# Finding the biaxial strain in the (110) plane that gives BaMoO3 (cubic perovskite) a chosen strain normal to the plane

This section searches for the biaxial strain in the (110) plane that gives BaMoO3 (cubic perovskite) a strain normal to the plane of 0.8 %, within 0.2 %, using PBEsol in GPAW 26.7.0. The workflow can run calculations only at -2, -1, +1 and +2 %.

The first run, at -2 %, gives 1.8 %. The next run uses +1 %. It was chosen because the value so far is too high and because a crystal that is stretched in a plane usually gets thinner across it. The result is -0.8 %. A linear estimate based on the last two runs points to about -0.8 %. At -1 %, the closest setting available, we obtain 0.9 %. With that, the target is reached within the tolerance and the workflow stops.

The runs from this workflow are gathered in the table below, in the order of execution.

| strain (%) | normal strain (%) |
|---|---|
| -2 | 1.8 |
| 1 | -0.8 |
| -1 | 0.9 |